# Adjusting strain along [110] under uniaxial stress to reach a chosen maximum atomic spin moment in TiCo4W (F-43m)

For TiCo4W (F-43m), I searched for the strain along [110] under uniaxial stress that brings the maximum atomic spin moment to 0.531 μB ± 0.010 μB. All runs used PBE in GPAW 26.7.0. The available settings are limited to -3, -2, -1 and 0 %, and I have no runs at any other value.

I began with a run at 0 %, which gave 0.436 μB. I started at the end of the available range and got a value that was too low. That leaves only the settings on one side, and I continued with -1 %, which gave 0.458 μB. That moved toward the target but fell short. Going further, to -3 %, gave 0.552 μB. The target lies between the results at -3 % and -1 %, so I ran -2 % next. It gave 0.493 μB. I found no setting that gives 0.531 μB within the tolerance. The settings -3 % and -2 % are adjacent, and their results lie on either side of the target without reaching it. Of the two, -3 % comes closest with 0.552 μB. Interpolating linearly, the target would be reached at about -2.6 %.